## Which share of In replaced by Ga brings In4SbP3 (P-43m) to the wanted formation energy?

At which share of In replaced by Ga does the formation energy of In4SbP3 (P-43m) come to −0.15 eV/atom, within 0.01 eV/atom? We run WC calculations in GPAW to find out. At present the workflow accepts just the settings 0, 25, 50, 75 and 100 %.

We begin with a run at 100 %, which gives −0.27 eV/atom. Because the first run starts at the end of the available range and falls short of the target, the search continues only on the remaining side. Setting 75 % follows and yields −0.22 eV/atom. By a linear estimate, the target lies at about 40 %. The run at 50 %, the nearest available setting, gives −0.19 eV/atom. Drawing a straight line through the last two results, we expect the target at about 17 %. The closest setting we can use is 25 %, which gives −0.17 eV/atom. We move in the right direction but fall short, so the next run is at 0 %, further on. It yields −0.15 eV/atom. This is within the tolerance, so the search ends.